**A search among crystals of space group P-3m1 for a prescribed volume per atom**

Sequential PBEsol calculations in VASP 6.6.1 are used to identify, among 12 crystals of space group P-3m1, a crystal with a volume per atom of 28.1 Å³ within 0.7 Å³. The following table lists the known mean atomic mass of each candidate.

| candidate | mean atomic mass (u) |
|---|---|
| Al2Pd9Ge | 90.4 |
| Ba3CaRu2Se9 | 91.0 |
| Ho2TeO2 | 97.9 |
| Rb2ZnNiCl6 | 50.8 |
| SrGa2H2 | 45.8 |
| NiCu5 | 62.7 |
| ZrV2N3 | 39.2 |
| MnNiP2 | 43.9 |
| HfTa2O6 | 70.7 |
| CuAg2Br3 | 86.5 |
| Ba3ZrSn2O9 | 59.0 |
| GeSn2Te3 | 115.5 |

Among crystals of space group P-3m1, previous calculations indicate that those with a higher mean atomic mass mostly have a larger volume per atom, which is used to select the next candidate.

The first calculation, for Ba3ZrSn2O9, yields 14.3 Å³. The last value lies below the target. Moving to a higher mean atomic mass, Ho2TeO2 (97.9 u) is calculated, and 18.5 Å³ is obtained. The value falls short of the target. GeSn2Te3, whose mean atomic mass is higher at 115.5 u, is calculated next. It gives 29.3 Å³. Over three runs, the search yields no match. A mean atomic mass between 97.9 u and 115.5 u is indicated for the sought crystal by the data obtained and by the search rule. Among the untried candidates, none lies within these bounds. GeSn2Te3 gives the closest result, 29.3 Å³.